To find a crystal among 8 crystals of space group R3m that contain sulfur with a linear thermal expansion coefficient at 300 K of 6.71 ×10⁻⁶/K, within 0.10 ×10⁻⁶/K, the candidates were calculated one by one with PBEsol, using Quantum ESPRESSO 7.5.

Values of the shear modulus for all candidates came from earlier calculations and are shown below.

```
candidate  shear modulus (GPa)
MgZnSeS                     22
CdZnS2                      24
ZnBeS2                      45
MgCdS2                      18
CdHgS2                      16
ZnCdSeS                     22
ZnHgS2                      22
MgHgS2                      16
```

Previous results for crystals of space group R3m that contain sulfur indicated that the shear modulus and the linear thermal expansion coefficient at 300 K mostly rose together, with a higher shear modulus usually meaning a larger linear thermal expansion coefficient at 300 K. This informed the selection. The search began with ZnBeS2, which gave 6.96 ×10⁻⁶/K. To bring the value down, the search moved to a lower shear modulus: MgZnSeS, with 22 GPa, gave 6.70 ×10⁻⁶/K. This crystal therefore matched the target of 6.71 ×10⁻⁶/K, and the search was complete after two runs.